### A screen of crystals that contain lithium for a chosen linear thermal expansion coefficient at 300 K

Which of 9 crystals that contain lithium has a linear thermal expansion coefficient at 300 K of 10.38 ×10⁻⁶/K, within 0.80 ×10⁻⁶/K? We calculate the linear thermal expansion coefficient at 300 K with PBEsol in VASP 6.6.1, one candidate at a time.

The table lists the bulk modulus for each candidate. These values come from earlier calculations.

| candidate | structure | bulk modulus (GPa) |
|---|---|---|
| LiPt2 | cubic Laves | 155 |
| LiIn2Pt | Heusler | 99 |
| LiScPd2 | P4/mmm | 109 |
| KLiSe | P4/nmm | 26 |
| Na7LiSe4 | P-43m | 26 |
| LiGa2AgTe4 | I-4 | 38 |
| NaLi2Rh3O6 | C2/m | 129 |
| LiAl2Ir | Heusler | 146 |
| LiHfPd2 | Heusler | 133 |

Earlier results for crystals that contain lithium give a useful rule. A higher bulk modulus mostly comes with a smaller linear thermal expansion coefficient at 300 K. So the bulk modulus guides the choice.

The search begins with KLiSe, which gives 27.97 ×10⁻⁶/K. The result is above the target. Next: a crystal with a higher bulk modulus, namely LiAl2Ir (146 GPa). Result: 10.18 ×10⁻⁶/K. So the search ends with this crystal, close enough to 10.38 ×10⁻⁶/K.